For Sc2Sb2Te3Se3 (Pm), the task is to locate the pressure that gives a minimum direct gap of 0.521 eV, with a tolerance of 0.006 eV. The runs are done with r2SCAN+D3(BJ) in VASP. The calculations can only be run at the following settings: 0, 1, 2 and 4 GPa.

A first calculation at 2 GPa yields 0.484 eV. That is too low, and a single run does not show which way to move, so a second run follows at 0 GPa. It gives 0.556 eV. Drawing a straight line through the last two results, we expect the target near 1.0 GPa. We run the closest available setting, 1 GPa, and obtain 0.523 eV. Since this lies within the tolerance, no further runs are needed. In total the search took three runs.